For ZnCdO2 (Cm), what biaxial strain in the (010) plane gives a density of 6.39 g/cm³ within 0.01 g/cm³? Calculations with PET-OMAD-S, done in UPET, will tell us. Runs were not possible at arbitrary settings. We could use -2, -1, 0, +1 and +2 % and no others.

Our first calculation is at −1 %. The result is 6.35 g/cm³. The result so far is too low. Since stretching a crystal usually lowers its density, the next setting should lie on the side that corrects this, so we ran −2 %, which gave 6.39 g/cm³. This result meets the target within the tolerance, so we stopped the search at this point.